The question here is which of 9 crystals of three elements has a band gap on the k-point mesh of 1.27 eV, within 0.05 eV. The band gap on the k-point mesh is calculated one candidate at a time with PBE+U in VASP. Gaps under 0.1 eV are given as zero. Each candidate's mean atomic mass, which is known beforehand, is given below.

\begin{tabular}{lr}
\hline
candidate & mean atomic mass (u) \\
\hline
NiSb2F12 (I-42d) & 35 \\
Co2Te3O9 (P6\_3/m) & 46 \\
VFeO3 (R-3) & 31 \\
Gd3CuSi2 (Pnma) & 99 \\
CoAuF3 (R-3c) & 63 \\
Mn2SnO5 (Cmcm) & 39 \\
Eu5Mn2Si6 (R-3m) & 80 \\
K2MnF5 (C2/m) & 29 \\
Eu2CoB10 (Pbam) & 36 \\
\hline
\end{tabular}

Among crystals of three elements, a higher mean atomic mass has mostly gone together with a smaller band gap on the k-point mesh in earlier results. The search uses this as a guide.

1. For Gd3CuSi2, the first crystal calculated, the result is 0.00 eV.
2. To bring the value up, we go to a lower mean atomic mass. The candidate CoAuF3, at 63 u, gives 0.35 eV.
3. The result lies below the target. We therefore move to a lower mean atomic mass and calculate Co2Te3O9 (46 u), which yields 1.28 eV.

This crystal therefore meets the requirement, which completes the search.